The aim here is to find the biaxial strain in the (0001) plane at which the minimum direct gap of BeO (wurtzite) equals 7.476 eV to within 0.020 eV. The calculations use PBEsol as implemented in VASP. Calculations are available only at -1, -0.5, 0, +0.5 and +1 %.

The first run, at -1 %, gives 7.623 eV. A value that is too high at the extreme setting of the range leaves only one direction open. The search continued with -0.5 % and obtained 7.566 eV.

A straight line through the last two runs reaches the target at about +0.29 %. The nearest available setting is +0.5 %, which gives 7.361 eV. A linear estimate from the last two runs places the target near -0.06 %. The closest setting that can be used is 0 %, and it yields 7.469 eV. This satisfies the tolerance around the target 7.476 eV, and the search concludes after four runs.